**Worked exercise: searching crystals of space group Pmmm for a given mean nearest-neighbour distance**

Our target is a mean nearest-neighbour distance of 2.4848 Å, with a tolerance of 0.0200 Å. The candidates are 12 crystals of space group Pmmm. We compute their mean nearest-neighbour distances one by one with PBEsol in VASP.

Each candidate's mean atomic mass is given below. These values are known before the search begins.

| candidate | mean atomic mass (u) |
|---|---|
| AlGaPt10P2 | 150.68 |
| ZrHf2TaSi4 | 92.69 |
| Mn2AlCu | 50.10 |
| BaSrTiNbO6 | 46.17 |
| MnFePd5Pt | 104.75 |
| Cu3Pt | 96.43 |
| Mg3HgTe2Se2 | 85.83 |
| CdSnB4 | 45.73 |
| ZrHf7Si8 | 97.83 |
| Al4CoNi2Ag | 49.01 |
| TiNbAl2Co2Pt2 | 87.85 |
| Ru3W | 121.76 |

Earlier results give us a guide for crystals of space group Pmmm. The mean atomic mass and the mean nearest-neighbour distance mostly rise together in them. So a higher mean atomic mass points to a larger mean nearest-neighbour distance.

The search begins with ZrHf2TaSi4, which gives 2.6681 Å.

The last result lies above the target. We pick Mn2AlCu, since its mean atomic mass of 50.10 u is lower. Its result is 2.5658 Å.

That value is too high. A lower mean atomic mass should help, so we try BaSrTiNbO6 (46.17 u). The result is 2.1569 Å.

This is too low. So we choose a crystal with a higher mean atomic mass: Al4CoNi2Ag, with 49.01 u. It gives 2.4899 Å.

This is within the tolerance. So this crystal is the one we were looking for.